Among 14 crystals of four elements, one with a minimum direct gap of 1.6 eV, within 0.1 eV, was sought by calculating candidates in sequence with VASP 6.6.1 and PBEsol.

The table below lists the formation energy of each candidate, taken from earlier calculations.

```
candidate	formation energy (eV/atom)
Mg4SiSnO8 (P3m1)	-2.515
YAlIn2N4 (Cmmm)	-0.644
Zn2AlIn3O8 (R-3m)	-1.834
Hf2SnPbO6 (P4/mmm)	-2.578
Zn2Cd2Te3Se (C2)	-0.434
Sc2Ga2InN5 (R-3m)	-0.827
BaNbNO2 (P4mm)	-2.400
ScAl2InS6 (R3)	-1.145
Ti2Pt2SiGe (P-4m2)	-0.944
LuYGa2O6 (Imm2)	-2.759
MgZnCdO3 (Imm2)	-1.717
Y2AgAuO4 (P-6m2)	-2.326
ZnCd3HgSe5 (Cm)	-0.499
Sc2GaInN4 (C2/m)	-0.998
```

For crystals of four elements, earlier results indicate that the minimum direct gap is mostly smaller where the formation energy is higher. I chose the candidates accordingly. A first calculation for YAlIn2N4 gave 0.5 eV. With the result too low, a lower formation energy was called for, and MgZnCdO3 (−1.717 eV/atom) came next, giving 0.7 eV. As the result was below the target, the next candidate needed a lower formation energy. Mg4SiSnO8, with −2.515 eV/atom, gave 2.9 eV. I estimated the required formation energy at about −2.043 eV/atom with a straight line through the last two points. Zn2AlIn3O8, at −1.834 eV/atom, was the closest match left and gave 1.6 eV. Its value matches the target of 1.6 eV within the tolerance, so this is the crystal I was looking for.